# Adjusting biaxial strain in the (001) plane to reach a target density for GaIn2AsP2 (Imm2)

Search over biaxial strain in the (001) plane for GaIn2AsP2 (Imm2): the density should come to 5.00 g/cm³ within 0.01 g/cm³. Calculations: PET-MAD-S 1.6+D3(BJ), UPET. Runs are limited to -0.75, 0, +0.75 and +1.5 %.

At 0 % the calculation gives 4.96 g/cm³.

The value so far is too low. Since stretching a crystal usually lowers its density, the next setting is -0.75 %, which gives 5.00 g/cm³.

That is near enough to 5.00 g/cm³, so the search ends after two runs.